### Locating a target value of minimum direct gap among crystals that contain oxygen

The aim of this search is to identify, among 11 crystals that contain oxygen, one whose minimum direct gap equals 3.00 eV to within 0.10 eV. Each candidate was calculated individually with GPAW at the PBE level.

For reference, the values of mean nearest-neighbour distance obtained in earlier calculations are summarised below for all candidates.

\begin{tabular}{lrr}
\hline
candidate & structure & mean nearest-neighbour distance (Å) \\
\hline
HfSi3O8 & Fmm2 & 1.66 \\
BeO & wurtzite & 1.66 \\
SnSiO4 & P6\_3 & 1.69 \\
Si3SnO8 & C2 & 1.67 \\
K2CaZrO4 & F-43m & 2.48 \\
MgTiO3 & R-3 & 1.92 \\
LiO & P-62m & 1.79 \\
NaCoO2 & P-3m1 & 2.06 \\
YAlO3 & C2/m & 1.98 \\
Hf3SnO8 & P-4m2 & 2.07 \\
Al3InO6 & Pm & 1.85 \\
\hline
\end{tabular}

For crystals that contain oxygen, earlier calculations indicate that the minimum direct gap is mostly smaller where the mean nearest-neighbour distance is larger. This relation informed the order in which candidates were examined.

The calculation for Al3InO6, the first candidate, gives 1.91 eV. This is too low, so a crystal with a smaller mean nearest-neighbour distance was chosen next: SnSiO4, with a mean nearest-neighbour distance of 1.69 Å. It gives 3.04 eV. This crystal meets the requirement, and no further candidates were examined.